The aim was to find the pressure at which Hf2SiC (R-3m) attained a volume per atom of 14.9 Å³ within 0.1 Å³. Calculations were performed with MACE-MPA-0 in MACE. Only the settings 0, 2, 4 and 8 GPa were available for the calculations.

A first calculation was performed at 0 GPa and yielded 15.6 Å³.

Because pressure lowers the volume per atom and the last result was too high, the search proceeded to 4 GPa. This run gave 15.2 Å³.

Drawing a straight line through the last two points gave an estimate of about 7.0 GPa. The nearest available setting was 8 GPa, which gave 14.9 Å³.

With this value within the tolerance, the search ended.